We have been determining, by calculation with PBE in VASP, which strain along [1-100] under uniaxial stress gives SiGe2Sn (P3m1) a density of 4.628 g/cm³ to within 0.005 g/cm³. The set of settings we were able to run comprises 0, +1.2, +2.4 and +3.6 % and nothing else.

A first run at 0 % yielded 4.690 g/cm³. The value obtained so far was too high, and since stretching a crystal usually lowers its density, the search moved to +1.2 %, which gave 4.658 g/cm³.

The last two runs, joined by a straight line, point to about +2.3 %. At +2.4 %, the nearest setting we could use, the calculation gave 4.626 g/cm³. Since this is within the tolerance, the search was complete.